The question was at which biaxial strain in the (001) plane the maximum zone-centre phonon frequency without LO shift of Al5As4P (I-4) comes to 434 cm⁻¹, within 2 cm⁻¹. We answered it with GFN1-xTB calculations in tblite. The calculations are limited to -4.5, -3, -1.5 and 0 %.

The starting point was 0 %, which gave 400 cm⁻¹. At the end of the range, the first run fell short of the target. This leaves only settings on one side as candidates. We therefore turn to -3 %. It gives 423 cm⁻¹.

Drawing a straight line through the last two results gives about -4.4 % for the target. The closest setting available, -4.5 %, gave 435 cm⁻¹. This lies within the tolerance of the target value. No further runs are needed.

A complete record of the runs, in the order in which they were made, is given in the table below.

```
strain (%)  max. phonon at Γ, no LO shift (cm⁻¹)
0                                            400
-3                                           423
-4.5                                         435
```